Search for the strain along [100] under uniaxial stress that gives AlGa3O6 (Cm) a target minimum direct gap

At which strain along [100] under uniaxial stress does the minimum direct gap of AlGa3O6 (Cm) come to 2.698 eV, within 0.008 eV? Calculations with PBE, run in GPAW 26.7.0, are used to answer this. Relaxation of the structures was done earlier, with PBEsol, a different method. The available settings are limited to 0, +1.2, +2.4 and +3.6 %.

The first run is made at 0 %. Result: 2.803 eV.

An extreme setting was used first and produced a result above the target. Only one side of the range is left to search. +1.2 % gave 2.756 eV.

The last two runs, joined by a straight line, point to about +2.7 %. At +2.4 %, the nearest available, 2.703 eV is obtained.

With this, the target of 2.698 eV is matched within the tolerance. The search ends here.

The table below lists the runs described above, in the sequence in which they were performed.

```
strain (%)  minimum direct gap (eV)
0                             2.803
1.2                           2.756
2.4                           2.703
```